This memo tracks a search through 13 crystals that contain thallium for a Young's modulus of 12.42 GPa, within 2.00 GPa. Each candidate is run separately with PET-MAD-S 1.6 in UPET. From earlier calculations, the candidates have the following values of mean nearest-neighbour distance:

```
candidate            mean nearest-neighbour distance (Å)
La2MgTlAg4 (P4/mmm)                                3.112
NaIn2TlC2 (P-6m2)                                  2.522
GaInTl2Se4 (I-42m)                                 2.693
CsTiTlCl6 (P3m1)                                   2.581
CsTlIBr (P4/mmm)                                   3.553
KLi3Tl2I3Br3 (Cm)                                  3.005
NaTlGeF6 (F-43m)                                   1.991
CsTiTlBr6 (P3m1)                                   2.736
InTl3C3 (P-6m2)                                    2.210
KTlI2 (P-3m1)                                      3.534
TlSbF8 (Amm2)                                      1.988
TlCuTe2 (I-42d)                                    2.659
CsTiTlF6 (P3m1)                                    2.137
```

For crystals that contain thallium, earlier results point to a trend: as the mean nearest-neighbour distance goes up, the Young's modulus mostly goes down. So a larger mean nearest-neighbour distance suggests a lower Young's modulus, and we pick accordingly.

1. Starting with TlSbF8, we get a Young's modulus of 44.25 GPa.
2. The result is above target, so a larger mean nearest-neighbour distance is called for. CsTiTlBr6 has 2.736 Å and comes out at 12.12 GPa.

This crystal fits the requirement, which wraps up the search after two runs.